### Finding a crystal with a given lattice parameter a among crystals of space group R-3m that contain selenium

Using WC in GPAW 26.7.0, we look through 8 crystals of space group R-3m that contain selenium one by one for a lattice parameter a of 3.79 Å, within 0.02 Å. The following table lists the candidates together with their mean atomic mass, known beforehand.

| candidate | mean atomic mass (u) |
|---|---|
| TlBiSe2 | 143 |
| NaGaSe2 | 63 |
| Cd2SeS | 84 |
| MgSe2 | 61 |
| Zn2SeS | 60 |
| GaHgSe2 | 107 |
| Ni2SeS | 57 |
| Mg2SeS | 40 |

In earlier work on crystals of space group R-3m that contain selenium, the lattice parameter a has generally been larger where the mean atomic mass is higher, so we pick candidates with that in mind.

Starting with TlBiSe2, the result is 4.24 Å.

The result is too high. Choosing a lower mean atomic mass, we take Cd2SeS, whose mean atomic mass is 84 u, and get 3.90 Å.

The linear estimate from the last two results is a mean atomic mass of about 65 u. The closest remaining candidate is NaGaSe2, at 63 u, which gives 3.78 Å.

That matches the target of 3.79 Å, and the search stops after three runs.